Among 10 crystals of space group F-43m, one with a mean nearest-neighbour distance of 1.92 Å (tolerance 0.06 Å) is sought. The mean nearest-neighbour distance is calculated candidate by candidate using MS2 in VASP. The candidates are listed below with their mean atomic mass, which is already known.

<table>
<tr><th>candidate</th><th>mean atomic mass (u)</th></tr>
<tr><td>KNaNiF6</td><td>26</td></tr>
<tr><td>K2GaBO4</td><td>28</td></tr>
<tr><td>AlCuAgPt</td><td>98</td></tr>
<tr><td>NaNdMgHg</td><td>98</td></tr>
<tr><td>KNdMgHg</td><td>102</td></tr>
<tr><td>K2InBO4</td><td>33</td></tr>
<tr><td>Li2GaAu</td><td>70</td></tr>
<tr><td>Al5AgSe8</td><td>62</td></tr>
<tr><td>LiNdMgHg</td><td>94</td></tr>
<tr><td>RbNdMgHg</td><td>114</td></tr>
</table>

Earlier results for crystals of space group F-43m show that those with a higher mean atomic mass mostly have a larger mean nearest-neighbour distance, which guides the choice of candidate.

RbNdMgHg is tried first and gives 3.55 Å. The result exceeds the target, so a crystal with a lower mean atomic mass is needed. K2GaBO4, with 28 u, gives 1.93 Å. This crystal is therefore the one that was looked for, and no further candidates need checking.